Which of these 11 crystals that contain oxygen reaches a density of 5.3 g/cm³? A miss of up to 0.2 g/cm³ is allowed. We compute the density of one candidate after another, using optB88-vdW in CP2K. The mean atomic mass is already known for every candidate. It is listed below.

```
candidate         structure  mean atomic mass (u)
Al2O3                  R-3c                    20
PtSO                 P4/nmm                    81
TiGeO4                 Cmmm                    31
ZrHf3O8                Amm2                    63
SrZrO3     cubic perovskite                    45
InAgO2                 R-3m                    64
SnO2                   Pbcn                    50
Ta2O5                  C2/c                    63
Ba2PbO4              I4/mmm                    78
BaTiO3     cubic perovskite                    47
AgBiO2                 R-3m                    87
```

Earlier results for crystals that contain oxygen show a pattern. Those with a higher mean atomic mass mostly have a higher density. This guides our choice.

First up is InAgO2, with a result of 6.8 g/cm³. A lower mean atomic mass should bring the value down. So we try SnO2, at 50 u. The result is 6.7 g/cm³. This is above the target. Next comes TiGeO4, whose mean atomic mass is lower: 31 u. It gives 5.0 g/cm³. That is too low. So we pick a crystal with a higher mean atomic mass: SrZrO3, whose mean atomic mass is 45 u. It gives 5.2 g/cm³. This is the crystal we were looking for.